This part of the data set records a search for the biaxial strain in the (110) plane that brings the minimum direct gap of BaS3 (P-42_1m) to 2.24 eV, to within 0.01 eV, using calculations with HSE06@PBE in GPAW 26.7.0. The calculations start from crystal structures that had previously been relaxed with PBEsol. Calculations in this data set can be run only at -3, -2, -1 and 0 %, and no intermediate settings are available.

The initial run is made at -1 % and gives 2.36 eV.

Being too high, this first value calls for a second run to find the direction. At -2 % the result is 2.30 eV.

Drawing a straight line through the two most recent results puts the target at about -3.0 %. The closest setting that can be used is -3 %, which gives 2.24 eV.

That result lies close enough to the target of 2.24 eV, and no further runs were needed.